Bulk modulus of InN (wurtzite) as a function of pressure

The aim here is to find the pressure at which InN (wurtzite) has a bulk modulus of 136 GPa, within 2 GPa. The bulk modulus was calculated with PET-OMAD-S in UPET. The setting can take only the values 0, 1.5, 3 and 6 GPa, and no other values were available for the calculations.

The search begins at 3 GPa, with a result of 146 GPa. This is too high, and a single run does not show in which direction to move, so a second run was made at 6 GPa. It gives 160 GPa.

A straight line through the last two runs reaches the target at about 0.9 GPa. The nearest available setting is 1.5 GPa, which gives 137 GPa. This value is close enough to the target of 136 GPa, and no further runs are needed.